This record asks which of 12 crystals of space group P4/mmm that contain gallium has a density of 5.83 g/cm³, to within 0.20 g/cm³. The density is calculated for one candidate at a time with PBE in the unnamed plane-wave code.

Known values of mean atomic mass for all candidates:

| candidate | mean atomic mass (u) |
|---|---|
| Ta2Ga3 | 114 |
| GaBiSe2 | 109 |
| GaSb4 | 111 |
| GaInPdSe2 | 90 |
| Ga2SnTe2 | 103 |
| Ga5Mo | 74 |
| Ga2Cd3O | 82 |
| GaBiSe4 | 99 |
| GaP2 | 44 |
| Ga2AsN | 57 |
| GaO4 | 27 |
| Ga4SeS | 65 |

Earlier work on crystals of space group P4/mmm that contain gallium suggests that their mean atomic masses and densities mostly rise together, a higher mean atomic mass going with a higher density. That guided the selection here.

Starting with GaO4, the calculated density is 2.49 g/cm³. As the result falls short of the target, the next candidate has a higher mean atomic mass. Ga4SeS (65 u) yields 4.11 g/cm³. On a linear estimate the target corresponds to a mean atomic mass of about 105 u. Among those left, Ga2SnTe2 lies closest with 103 u. Its result is 4.66 g/cm³. The value is below the target, so Ta2Ga3 is chosen for its higher mean atomic mass of 114 u. Its result is 10.07 g/cm³. Draw a straight line through the last two results. It reaches the target near a mean atomic mass of 105 u. The closest remaining candidate is GaBiSe2 (109 u), and it gives 7.02 g/cm³. The search ended without a match. On the results gathered and the rule that guided the search, the wanted crystal should have a mean atomic mass between 103 u and 109 u, but none of the untried candidates falls in that range. The closest result was that of Ga2SnTe2, at 4.66 g/cm³.